Sought is a crystal among 12 crystals that contain hydrogen whose volume per atom lies within 0.7 Å³ of 10.1 Å³. Calculations use PBE in VASP, one candidate after another. Known in advance is the mean atomic mass of every candidate:

| candidate | structure | mean atomic mass (u) |
|---|---|---|
| TiH3 | Im-3m | 12.7 |
| ScH3 | P6_3/mmc | 12.0 |
| Li2H5 | R-3m | 2.7 |
| Rb2ZrH4 | P-4m2 | 38.0 |
| Rh8H | Fm-3m | 91.6 |
| AlH | Cmcm | 14.0 |
| HfHCl3 | cubic perovskite | 57.2 |
| Cu2H | I4_1/amd | 42.7 |
| BeH2 | Cmme | 3.7 |
| Hf3H | Cu3Au type | 134.1 |
| MgH2 | Pm | 8.8 |
| Na5H | P6/mmm | 19.3 |

To choose the next candidate, use the trend seen earlier for crystals that contain hydrogen: those with a higher mean atomic mass mostly have a larger volume per atom. Starting with Hf3H, the result is 18.9 Å³. Above the target: a lower mean atomic mass is needed, and Rh8H, at 91.6 u, gives 12.8 Å³. Next comes HfHCl3, whose mean atomic mass of 57.2 u is nearest to 72.8 u, where a straight line through the last two results reaches the target. It gives 23.8 Å³. This is a step in the wrong direction: HfHCl3 does not follow the rule of thumb, showing that mean atomic mass is not the only factor. The search continues. Since the value is too high, the search moves to a lower mean atomic mass. The choice is Li2H5 (2.7 u), which gives 5.7 Å³. A straight line through the last two results puts the target at a mean atomic mass of about 15.9 u. Of the crystals left, AlH comes nearest (14.0 u) and gives 10.1 Å³. Match found. The search is complete after five runs.